This record follows a search through 14 crystals of space group C2/m for a transverse speed of sound of 2.976 km/s, within 0.100 km/s. Each candidate is calculated in turn with SevenNet-0, using SevenNet 0.13.0. The volume per atom of each candidate is known from earlier calculations and is listed below.

```
candidate      volume per atom (Å³)
Sc2Al2SiO8                     10.4
La2ScAlO6                      12.3
LaGdCu2O4                      17.3
Mn2NiIr                        11.6
YSc2AlInN5                     11.9
Ba2Na4SrCaBi4                  34.3
Sr2ZrPbO6                      14.9
LaYCu2O4                       17.0
FeCo3                          11.1
NbRe2Mo                        16.0
ZrHfSi4                        16.6
GdGa3O6                        12.9
Co2CuRu                        12.0
YSc2Al2N5                      11.2
```

We rely on a trend seen in earlier results for crystals of space group C2/m. Those with a larger volume per atom mostly have a lower transverse speed of sound. We start with YSc2Al2N5. Its transverse speed of sound is 4.793 km/s. Since the result exceeds the target, the next choice is LaGdCu2O4, whose volume per atom of 17.3 Å³ is larger. It yields 2.112 km/s. A linear estimate from the last two results points to a volume per atom of about 15.3 Å³. The closest candidate left is Sr2ZrPbO6, at 14.9 Å³. It gives 3.017 km/s. The search therefore ends with this crystal.